Searching among crystals of space group P-6m2 that contain oxygen for a crystal with a set longitudinal speed of sound

I search 10 crystals of space group P-6m2 that contain oxygen for a longitudinal speed of sound of 6.4 km/s, within 0.1 km/s, calculating each candidate in turn with SevenNet-l3i5 in SevenNet.

For every candidate, the mean atomic mass is known in advance and given below.

<table>
<tr><th>candidate</th><th>mean atomic mass (u)</th></tr>
<tr><td>Sc2AlGaO6</td><td>28.3</td></tr>
<tr><td>Y2AlGaO6</td><td>37.1</td></tr>
<tr><td>Sc2GaInO6</td><td>37.0</td></tr>
<tr><td>In2CdGeO6</td><td>51.1</td></tr>
<tr><td>La2LuScO6</td><td>59.4</td></tr>
<tr><td>LuY2ScO6</td><td>49.4</td></tr>
<tr><td>In2CdSnO6</td><td>55.7</td></tr>
<tr><td>AlGaIn2O6</td><td>42.2</td></tr>
<tr><td>Ga2CO</td><td>41.9</td></tr>
<tr><td>Y2ScAlO6</td><td>34.6</td></tr>
</table>

The choice follows what earlier results show for crystals of space group P-6m2 that contain oxygen, namely that the longitudinal speed of sound tends to fall as the mean atomic mass rises.

For Y2AlGaO6, the first candidate, the longitudinal speed of sound comes out as 7.3 km/s. Above the target. A crystal with a higher mean atomic mass comes next, AlGaIn2O6 with 42.2 u, giving 6.7 km/s. That is too high, so I take a crystal with a higher mean atomic mass next: In2CdGeO6, whose mean atomic mass is 51.1 u. It gives 4.8 km/s. Below the target. A crystal with a lower mean atomic mass comes next, LuY2ScO6 with 49.4 u, giving 6.4 km/s. The result lies within the tolerance, so this crystal is the one sought.